Target: a band gap of 4.50 eV for Li2S (antifluorite), within 0.01 eV. Calculations with PBE0@PBE in GPAW search over share of S replaced by Se. Before these calculations, each structure was relaxed with PBEsol. The search is limited to runs at 0, 25, 50, 75 and 100 %.

At 100 %, the result is 4.44 eV.

The first run sat at the edge of the settings and fell short. Only one side is left to try. 75 % comes next and yields 4.47 eV.

A straight line through the last two runs reaches the target at about 50 %. The nearest available setting, 50 %, gives 4.49 eV.

That meets the target of 4.50 eV within tolerance. The search stops here, after three runs.